To identify which of 16 crystals of space group P4/mmm that contain carbon has a longitudinal speed of sound of 6.422 km/s within 0.200 km/s, we calculate the candidates one at a time with PBE in GPAW. The table collects the mean atomic mass of the candidates, which we know before starting.

| candidate | mean atomic mass (u) |
|---|---|
| Hf2SiC | 99.27 |
| ZrNbC2 | 52.04 |
| TaVC2 | 63.98 |
| ZrVC2 | 41.55 |
| TaWC2 | 97.20 |
| TaCrC2 | 64.24 |
| W2SiC | 101.94 |
| Nb2SiC | 56.48 |
| HfTiC2 | 62.59 |
| HfTaC2 | 95.87 |
| TiVC2 | 30.71 |
| VMoC2 | 42.73 |
| V2SiC | 35.49 |
| ZrTiC2 | 40.78 |
| TiTaC2 | 63.21 |
| TiNbC2 | 41.20 |

Earlier results for crystals of space group P4/mmm that contain carbon show that those with a higher mean atomic mass mostly have a lower longitudinal speed of sound, and this trend guides the choice among the candidates.

A first calculation for V2SiC gives 7.914 km/s.

Being above the target, this points to a crystal with a higher mean atomic mass, and HfTiC2, at 62.59 u, yields 7.268 km/s.

The last two results place the target at a mean atomic mass of about 98.08 u on a straight line. Nearest among the remaining crystals is TaWC2 (97.20 u), which gave 6.443 km/s.

This crystal therefore matches the target of 6.422 km/s, and the search stops after three runs.